Runs with LDA in Quantum ESPRESSO 7.5 are used to find the strain along [001] under uniaxial stress that brings the minimum optical phonon frequency of LiGaO2 (P4/mmm) to 158.7 cm⁻¹, within 3.0 cm⁻¹. Calculations are available only at -1.6, -0.8, 0, +0.8 and +1.6 %.

The first run, at 0 %, gives 146.5 cm⁻¹. The value is too low. With one run the direction is unknown, so a second is made at −0.8 %, giving 128.9 cm⁻¹. A straight line through the last two runs reaches the target at about +0.55 %. The nearest available setting, +0.8 %, gives 160.6 cm⁻¹. The result is within the tolerance, and no further run is needed.